Target: a mean nearest-neighbour distance of 2.602 Å within 0.001 Å for Sn4Se3S5 (Cm). Variable: biaxial strain in the (001) plane. Calculations: PBEsol, VASP 6.6.1. Only the settings -2.4, -1.6, -0.8 and 0 % are available for calculation.

Starting at -2.4 %: 2.590 Å. It is known that stretching a crystal usually moves its atoms apart. With the value too low, the search moves to -0.8 %, which gives 2.602 Å. The result lies within the tolerance around the target 2.602 Å. The search stops after two runs.